The target is a mean nearest-neighbour distance of 2.1128 Å for Sr3Ru2O7 (I4/mmm), within 0.0009 Å. To find the biaxial strain in the (001) plane that gives it, runs with r2SCAN in VASP were made. Calculations can only be run at -2.4, -1.6, -0.8 and 0 %.

The first run, at 0 %, gives 2.1242 Å. So far the value is too high. Since stretching a crystal usually moves its atoms apart, the next setting lies on the side that corrects this, and −1.6 % gives 2.1123 Å. The target of 2.1128 Å is met within the tolerance, and no further runs are needed.